Target: a longitudinal speed of sound of 8.3 km/s, with a tolerance of 0.1 km/s, from a pool of 12 crystals that contain niobium. We calculate candidates one by one with PET-OMat-S in UPET 0.3.1.

Here is the volume per atom of each candidate, as found in earlier calculations.

```
candidate	volume per atom (Å³)
NbAlCoNi (P4mm)	13.0
NbGaNi2 (P4/mmm)	13.3
TaNb2W3 (C2/m)	17.1
Ta2Nb2WMoC3N3 (Cm)	10.7
Ta2NbCN2 (P-6m2)	11.2
NbMoN2 (P-6m2)	10.5
NbCo2Mo (Cmmm)	13.5
Hf4TiNbN6 (P3m1)	11.2
Nb6CoRh (Pm-3)	16.9
TiNb (Cmmm)	17.7
Nb2CoCu (Pm)	14.7
Nb3W (P2/m)	17.6
```

For crystals that contain niobium, earlier results point to a pattern: when the volume per atom is larger, the longitudinal speed of sound is mostly lower. We choose candidates with that in mind.

1. We start with Ta2Nb2WMoC3N3: 6.8 km/s.
2. The result falls short, so we pick NbMoN2, whose volume per atom is smaller at 10.5 Å³. We get 8.2 km/s.

That matches the target 8.3 km/s within the tolerance, so this is the crystal we wanted.